Our goal is to find, among 14 crystals of space group Fmm2, a crystal with a volume per atom of 21.057 Å³, to within 0.600 Å³. The volume per atom is calculated with r2SCAN+rVV10 in VASP, one candidate at a time. Here is the mean atomic mass of each candidate, known before the search starts.

\begin{tabular}{lr}
\hline
candidate & mean atomic mass (u) \\
\hline
NbIn3P2Cl2 & 71.28 \\
AlP2N3 & 21.83 \\
GaB2N3 & 22.23 \\
NbTl3P2Cl2 & 104.86 \\
BP & 20.89 \\
ScB2N3 & 18.10 \\
InB2N3 & 29.74 \\
BAs & 42.87 \\
InB2As3 & 60.20 \\
InB2Sb3 & 83.62 \\
AlB2N3 & 15.10 \\
GaN & 41.87 \\
InB2P3 & 38.23 \\
NbAg3P2Cl2 & 68.67 \\
\hline
\end{tabular}

Among crystals of space group Fmm2, earlier results show that a higher mean atomic mass mostly comes with a larger volume per atom. This guides which candidate we try next. First up is BAs, with a volume per atom of 18.985 Å³. With the value below the target, InB2As3 is tried next for its higher mean atomic mass of 60.20 u. The result is 21.490 Å³. This result is close enough to 21.057 Å³, which makes it the crystal we were after.